Here, 11 crystals that contain gallium are candidates for a formation energy of -0.80 eV/atom, with a tolerance of 0.06 eV/atom. Their formation energies are calculated singly with PBEsol, run in Quantum ESPRESSO, until one fits.

For each candidate, the mean atomic mass is available in advance, as shown here.

| candidate | structure | mean atomic mass (u) |
|---|---|---|
| Mg2GaIn3O8 | R-3m | 42.20 |
| YAl2GaO6 | Pm | 30.86 |
| AlGa2InPN3 | Cm | 44.28 |
| AlGa7P8 | P3m1 | 47.68 |
| Ga2InCuO4 | P-6m2 | 47.73 |
| Ga2In4Sb2AsP3 | Cm | 84.17 |
| Y2Al3Ga3N8 | Pm | 36.25 |
| Sc2Ga3InN6 | R3 | 41.50 |
| GaInS3 | P6_3/mmc | 56.14 |
| Ga2O3 | Pbcn | 37.49 |
| GaInO2 | P6_3/mmc | 54.14 |

Earlier results for crystals that contain gallium show that those with a higher mean atomic mass mostly also have a higher formation energy, and this guides the choice among the candidates.

Calculated first, AlGa7P8 has a formation energy of -0.42 eV/atom. The last result lies above the target, which points to a crystal with a lower mean atomic mass. Sc2Ga3InN6, at 41.50 u, produces -0.83 eV/atom. This crystal fulfils the requirement, and no further candidates need to be examined.